# Screening of crystals that contain oxygen by band gap

Task: among 13 crystals that contain oxygen, find one with a band gap of 1.60 eV ± 0.20 eV. Candidates are calculated one by one with LDA in SIESTA 5.4.2.

From earlier calculations, the formation energy is available for every candidate. These values are tabulated below.

```
candidate     structure  formation energy (eV/atom)
Ba2TaAlO6         Fm-3m                       -3.55
Li2TaNbO6        P4/mmm                       -2.89
MgSnO2           P2_1/m                       -2.08
GaAuO2              R3m                       -0.96
GeSb2O6           P-31m                       -1.43
Ti4Pb2O9F2         C2/m                       -3.16
Y2ScAlO6             R3                       -3.90
CdSiO3              R-3                       -2.50
MgZnO2              R3m                       -2.44
Zr3HfO8            Amm2                       -4.04
SrIrPb2O6         Fm-3m                       -1.65
Sc2Ge2O7           C2/m                       -2.84
Li4Cd2SiGeO8         Pm                       -2.26
```

For crystals that contain oxygen, a higher formation energy has mostly been found together with a smaller band gap in earlier results. The next candidate was selected on this basis. Zr3HfO8 is calculated first: 3.96 eV. Too high. Next is CdSiO3, whose formation energy is higher (-2.50 eV/atom). Result: 2.70 eV. From a straight line through the latest two points, a formation energy of about -1.16 eV/atom is expected. GaAuO2 (-0.96 eV/atom) is calculated next: 0.00 eV. Linear estimate: formation energy about -1.87 eV/atom. The closest remaining candidate is MgSnO2, at -2.08 eV/atom. Result: 1.66 eV. The crystal sought is therefore this one. No further candidates were examined.